Which pressure gives SiGeO4 (P-6m2) the volume per atom we want

We want the pressure at which SiGeO4 (P-6m2) has a volume per atom of 18.1 Å³, give or take 0.1 Å³. I used rigid-ion Morse in LAMMPS 22 Jul 2025 to find it. At the moment the only settings I can compute are 0, 2, 4 and 8 GPa.

I started at 4 GPa. That gives 18.3 Å³.

Right now the value is too high. Since pressure lowers the volume per atom, I moved to 8 GPa. The value there is 17.8 Å³. I ran out of settings to try. The target of 18.1 Å³ is bracketed by 4 GPa and 8 GPa, which sit next to each other. Neither result is close enough. The best available is 4 GPa, at 18.3 Å³. Drawing a straight line between the two results, the target would fall at about 5.6 GPa.